Task: among 15 crystals of space group Pm, find one whose formation energy is -0.4214 eV/atom, within 0.0300 eV/atom. Candidates are computed one after another. We use PBE+D3(BJ) in VASP. Earlier calculations give the mean nearest-neighbour distance of each candidate. The table lists these values.

| candidate | mean nearest-neighbour distance (Å) |
|---|---|
| ReW2MoTe8 | 2.7207 |
| Bi5Sb3Se12 | 2.7628 |
| ZrTaW2Se6S2 | 2.5098 |
| Sb8Te3Se9 | 2.7264 |
| Mo4Te3SeS4 | 2.4827 |
| Ta4Se5S3 | 2.5152 |
| V2Mo2SeS7 | 2.3789 |
| VInP2Br2 | 2.5049 |
| TiSnSe2S2 | 2.5061 |
| Zr2WMoS8 | 2.4444 |
| Sn2Se3S | 2.6670 |
| WMo3Se2S6 | 2.4202 |
| W3MoTe2S6 | 2.4526 |
| Mo4TeSeS6 | 2.4376 |
| HfTiAs2Br2 | 2.5882 |

The choice rests on earlier results for crystals of space group Pm. There, a larger mean nearest-neighbour distance mostly comes with a higher formation energy. The first calculation is for Mo4Te3SeS4. It yields -0.6714 eV/atom. The result lies below the target. So we move to a larger mean nearest-neighbour distance. Ta4Se5S3, with 2.5152 Å, gives -0.9371 eV/atom. The value for Ta4Se5S3 moved further from the target. The tendency with mean nearest-neighbour distance does not hold here. The search proceeds. Being too low, the result pointed to a crystal with a larger mean nearest-neighbour distance. That was ReW2MoTe8, at 2.7207 Å, with a result of -0.0956 eV/atom. The linear estimate from the last two results is a mean nearest-neighbour distance of about 2.6411 Å. The closest remaining candidate is Sn2Se3S, with 2.6670 Å. Its result is -0.4021 eV/atom. This matches the target of -0.4214 eV/atom. The crystal sought is found after four runs.